**Volume per atom as a criterion for choosing among crystals that contain hafnium**

The question considered here is which of 14 crystals that contain hafnium has a volume per atom of 11.7 Å³, within 0.4 Å³. The volume per atom is calculated for one candidate at a time with PET-OMat-S in UPET.

Each candidate is listed below with its mean atomic mass, a quantity already known:

```
candidate          mean atomic mass (u)
ZrHf2TiSi4 (Pmmm)                    76
Hf2TiNbN4 (Pmmm)                     69
ZrHf2MoN4 (P2/m)                     75
HfTi2NbO8 (P422)                     41
ScHf2TaO8 (I-4)                      59
HfTaF6 (Fm-3m)                       59
BaHfTe3 (Pnma)                      140
CaHfH6 (R-3m)                        28
HfTiO4 (Cmmm)                        48
ZrHfPb2O6 (P4mm)                     78
Li2HfWO6 (R3)                        47
Hf6TaC7 (C2/m)                       95
HfTi (C2)                           113
ZrHf2Sn3N8 (C2/m)                    65
```

Among crystals that contain hafnium, a higher mean atomic mass has generally gone together with a larger volume per atom in earlier results, and the search makes use of this. The search begins with HfTi. Its volume per atom is calculated to be 20.0 Å³. The value lies above the target. The search therefore turns to ZrHf2TiSi4, whose mean atomic mass of 76 u is lower, and obtains 17.2 Å³. A lower mean atomic mass is called for, as the last value was too high. For HfTiO4, with a mean atomic mass of 48 u, the calculation gives 11.7 Å³. This crystal therefore meets the requirement, and the search ends.